Using VASP and PBEsol, we sought the strain along [0001] under uniaxial stress at which the mean nearest-neighbour distance of Zn5Se2S3 (R3m) comes to 2.341 Å, with a tolerance of 0.001 Å. The calculations are limited to -2.25, -1.5, -0.75 and 0 %.

The run at 0 % comes first and gives 2.350 Å. Because stretching a crystal usually moves its atoms apart, a result that is too high points to -0.75 %. That run gives 2.345 Å.

A linear estimate from the last two runs puts the target at about -1.35 %, so we run the closest setting, -1.5 %, and get 2.341 Å. The result is within tolerance, which ends the search after three runs.